## Search over share of B replaced by Al for a set volume per atom in B2SbAs (R3m)

For B2SbAs (R3m), at which share of B replaced by Al does the volume per atom come to 19.58 Å³ within 0.50 Å³? This is settled by PBEsol calculations in VASP 6.6.1. Runs can only be done at 0, 25, 50, 87.5 and 100 %. Nothing in between is available.

The first run, at 25 %, gives 18.30 Å³. That is too low, and one run does not show which way to go, so a second run is made at 87.5 %. It gives 24.79 Å³.

Since the results at 25 % and 87.5 % bracket the target, we try 50 %, which lies between them, and get 20.65 Å³. Neither 25 % nor 50 % is close enough, although 19.58 Å³ lies between their results and no setting exists in between. The nearer of the two is 50 %, at 20.65 Å³. A linear estimate gives roughly 39 % for the target.